Exercise: which of 13 crystals that contain antimony has an effective hole mass of 0.49 mₑ, within 0.09 mₑ? The effective hole mass is calculated with PBEsol in VASP, one candidate at a time. The table lists the band gap for each candidate. These values come from earlier calculations.

| candidate | structure | band gap (eV) |
|---|---|---|
| Al3InSb4 | R3m | 0.772 |
| GaAlSb2 | Pmc2_1 | 0.442 |
| Ca2Mg3CdSb4 | Cm | 0.560 |
| Al2In2SbAs3 | C2 | 0.458 |
| Al4GaSbAs4 | R3m | 0.417 |
| Al6Sb5As | Pm | 0.670 |
| CaSb2O6 | P-31m | 2.814 |
| Al2Ga2SbAs3 | Cmm2 | 0.382 |
| Al4In4Sb7As | Fmm2 | 0.405 |
| CuSbS2 | Pnma | 0.622 |
| RbMgSb | P4/nmm | 1.063 |
| Al2Ga2SbAs3 | Fmm2 | 0.566 |
| Al3InSb2As2 | Pmm2 | 0.373 |

What do earlier results tell us? For crystals that contain antimony, the effective hole mass is mostly larger when the band gap is larger. We pick candidates with this in mind.

The first candidate is Al2In2SbAs3. Its effective hole mass comes out as 0.09 mₑ. The value is below the target. The next candidate should have a larger band gap. We take Al6Sb5As, whose band gap is 0.670 eV. The result is 0.17 mₑ. This is too low. So we pick a crystal with a larger band gap: Al3InSb4, with 0.772 eV. It gives 0.14 mₑ. For Al3InSb4 the value moved the wrong way. The rule of thumb fails here. The band gap alone does not decide the result. We continue. We are too low. A crystal with a larger band gap should help. RbMgSb has 1.063 eV and gives 0.48 mₑ. The search ends here, since this crystal is the one we looked for.